Determination of the biaxial strain in the (001) plane at which InP (zinc blende) attains a specified mean nearest-neighbour distance

For InP (zinc blende), runs with GFN1-xTB in tblite were used to locate the biaxial strain in the (001) plane that gives a mean nearest-neighbour distance of 2.5805 Å ± 0.0007 Å. The search is restricted to the computed settings, namely -1, -0.5, 0, +0.5 and +1 %.

The first run, at +0.5 %, gives 2.5905 Å. As stretching a crystal usually moves its atoms apart, and the value obtained so far was too high, the search continued with -0.5 %. The result was 2.5838 Å. A linear estimate from the last two results places the target near -0.99 %. The closest setting, -1 %, gives 2.5807 Å. This value lies within the tolerance of the target, and the search stops after three runs.